Our target is a uniaxial stress of 2.93 GPa for SiGe3 (P3m1), with a tolerance of 0.30 GPa. The quantity to vary is the strain along [1-100] under uniaxial stress. Calculations are done with PBE in CP2K 2026.2. The calculations are limited to the settings -2.4, -1.2, +1.2 and +2.4 %.

The first run is at -1.2 %. It gives -1.54 GPa. Physics helps here: more stretching needs more tensile stress. The current value is too low. So we move to +1.2 %. Its result is 1.49 GPa. A straight line through the last two runs reaches the target at about +2.3 %. The nearest available setting is +2.4 %. It gives 3.01 GPa. The result agrees with the target 2.93 GPa within the tolerance. We stop after three runs.

The next table summarizes the runs described so far. They are listed in the order in which they were carried out.

| strain (%) | uniaxial stress (GPa) |
|---|---|
| -1.2 | -1.54 |
| 1.2 | 1.49 |
| 2.4 | 3.01 |